The target is a strain normal to the plane of 3.48 % for GaBPN (P-6m2), within 0.30 %. I varied the biaxial strain in the (0001) plane and calculated each setting with CHGNet 0.3.0+D3(BJ) in the chgnet package. At the moment the only settings I can compute are -2.4, -1.2, +1.2 and +2.4 %.

The first run, at +2.4 %, gives -3.18 %. The current value is too low. The relevant fact here is that a crystal that is stretched in a plane usually gets thinner across it. Following it, the next setting is -1.2 %. That run gives 1.44 %. From the last two runs, a linear estimate gives about -2.8 %. The closest available choice is -2.4 %. The result there is 3.35 %. That result meets the target within the tolerance. No further runs are needed.

The table below lists every run in the order it was done.

| strain (%) | normal strain (%) |
|---|---|
| 2.4 | -3.18 |
| -1.2 | 1.44 |
| -2.4 | 3.35 |